### Matching a desired mean nearest-neighbour distance within crystals of space group P6/mmm

Calculations with SevenNet-0 in SevenNet 0.13.0 were performed for one candidate at a time, in order to identify among 13 crystals of space group P6/mmm one whose mean nearest-neighbour distance is 3.112 Å, within 0.030 Å. The mean atomic mass of each candidate is already known and is listed below.

```
candidate,mean atomic mass (u)
In2Bi,146.2
CdFe,84.1
SrGdCu10,73.4
SrHfRu6Si4,82.1
NbFe6Si6,45.9
LiC6,11.3
GdCo5,75.3
Sb,121.8
CaZn2,56.9
CaNi5,55.6
Mn3CdGe2,70.4
GdCu5,79.2
FeGe,64.2
```

For crystals of space group P6/mmm, earlier results indicate that the mean nearest-neighbour distance is mostly larger where the mean atomic mass is higher. This was taken into account when the candidates were chosen. The first candidate is GdCo5, whose mean nearest-neighbour distance was calculated as 2.510 Å. A crystal with a higher mean atomic mass was needed after this low value, and Sb, at 121.8 u, was calculated, giving 3.092 Å. This crystal is thus the one that was looked for, and no further candidates were calculated.